**Solution: a crystal among films with (100) faces that contain tin with a set surface energy**

Which of 12 films with (100) faces that contain tin has a surface energy of 0.78 J/m², within 0.04 J/m²? The surface energy is calculated with PBEsol in VASP, one candidate at a time. The mean nearest-neighbour distance of the candidates, from earlier calculations, is as follows.

| candidate | crystal structure | film | mean nearest-neighbour distance (Å) |
|---|---|---|---|
| Ag3Sn(100) | Pmmn | 7.1 Å | 2.91 |
| Sn(100) | I4/mmm | 7.9 Å | 3.20 |
| SnPb2Te2Se(100) | Imm2 | 4.4 Å | 2.86 |
| Mg2Sn3O8(100) | C2/m | 14.8 Å | 2.02 |
| BaSrTiSnO6(100) | I-4 | 8.5 Å | 2.05 |
| SnSiO4(100) | Pmn2_1 | 8.9 Å | 1.81 |
| SnSb(100) | Pmna | 9.0 Å | 2.99 |
| ZrCuSn2(100) | P4/nmm | 6.2 Å | 2.78 |
| Si2Ge2SnC(100) | Imm2 | 5.6 Å | 2.10 |
| CuAg2Sn(100) | Pmn2_1 | 9.2 Å | 2.77 |
| SnPb3Te2Se2(100) | C2/m | 21.6 Å | 3.00 |
| OsSnS(100) | Pmn2_1 | 7.6 Å | 2.38 |

In films with (100) faces that contain tin, as earlier results show, the surface energy is mostly lower where the mean nearest-neighbour distance is larger. This points to which candidate to take. Our first choice is OsSnS(100), and its surface energy is 1.54 J/m². Since the value is too high, we choose Sn(100), whose mean nearest-neighbour distance is larger, at 3.20 Å. Its result is 0.63 J/m². A linear estimate based on the last two results points to a mean nearest-neighbour distance of about 3.06 Å. We take SnPb3Te2Se2(100), whose mean nearest-neighbour distance of 3.00 Å is closest among those left, and get 0.39 J/m². The result for SnPb3Te2Se2(100) moved away from the target, against the rule of thumb, so the mean nearest-neighbour distance is not all that counts. The search continues. To bring the value up, we pick a crystal whose mean nearest-neighbour distance is smaller: CuAg2Sn(100), at 2.77 Å. The result is 0.81 J/m². The search is therefore complete after four runs, and this crystal is the answer.